Task: among 12 crystals that contain oxygen, find one whose density is 5.22 g/cm³, within 0.09 g/cm³. Candidates are computed one after another. We use PBEsol in the unnamed plane-wave code. The mean atomic mass is known for all candidates. The table gives it.

| candidate | mean atomic mass (u) |
|---|---|
| NiCuO2 (P-4m2) | 39 |
| Sr3PbO4 (Pm-3m) | 67 |
| Ba2LaTaO6 (Fm-3m) | 69 |
| TiVMnFeO6 (R3) | 31 |
| BaSrZn2S2O2 (Amm2) | 56 |
| LiInO (P-42m) | 46 |
| Zr4HfO10 (Immm) | 47 |
| Hf3SnO8 (Immm) | 65 |
| RuWO5 (Amm2) | 52 |
| ScGa2InO6 (Imm2) | 40 |
| MgZn3Cd2O6 (R3) | 45 |
| MgZnO2 (R-3m) | 30 |

For crystals that contain oxygen, mean atomic masses and densities mostly rise together in earlier results. So a higher mean atomic mass points to a higher density. The choice follows this rule.

1. We start with Ba2LaTaO6. The result is 7.10 g/cm³.
2. The result lies above the target. So we move to a lower mean atomic mass. Zr4HfO10, with 47 u, gives 7.21 g/cm³.
3. Zr4HfO10 did not behave as expected. Its value moved away from the target. The mean atomic mass alone does not decide the result. We continue. Since the result is too high, the next candidate should have a lower mean atomic mass. We take MgZnO2 (30 u) and get 5.30 g/cm³.

That is the crystal we wanted. The search took three runs.